### Finding a crystal with a chosen density among crystals of space group P3m1 that contain tin

In this example we had 11 crystals of space group P3m1 that contain tin and wanted to find one with a density of 8.343 g/cm³, within 0.200 g/cm³. We calculated the density with PBEsol in VASP, one candidate at a time.

The table below lists the mean atomic mass of each candidate, which was already known before the search.

| candidate | mean atomic mass (u) |
|---|---|
| Zr2CoCuSn2 | 90.4 |
| Si3Ge4Sn | 61.7 |
| CuPdSnSb | 102.6 |
| Ni2AgSn2 | 92.5 |
| CsRbSnF6 | 50.1 |
| ZnSnSe2 | 85.5 |
| CoCuPdSn | 86.9 |
| Sn2C | 83.1 |
| Ge3SnPb4 | 145.7 |
| SiSn3C2 | 68.0 |
| Zn2CdSnO4 | 53.2 |

Our choice was guided by earlier results for crystals of space group P3m1 that contain tin. In those, a higher mean atomic mass had mostly come with a higher density. As the first candidate we took Si3Ge4Sn. The result was 4.475 g/cm³. We were below the target. Following the rule of thumb, we tried CuPdSnSb, whose mean atomic mass of 102.6 u is higher. The result was 8.849 g/cm³. A straight line through the last two results gave about 97.9 u for the mean atomic mass we needed. The closest candidate still available was Ni2AgSn2, at 92.5 u, and it gave 9.236 g/cm³. Here the rule of thumb failed: the result for Ni2AgSn2 was further from the target than before. Other things besides the mean atomic mass played a part, so we went on. Since the value was too high, the next candidate needed a lower mean atomic mass. We took Sn2C (83.1 u), which gave 6.804 g/cm³. The last two results defined a straight line, which met the target at a mean atomic mass of about 89.0 u. We chose Zr2CoCuSn2 (90.4 u) as the closest match and obtained 8.273 g/cm³. That was close enough, and we had found the crystal we were after.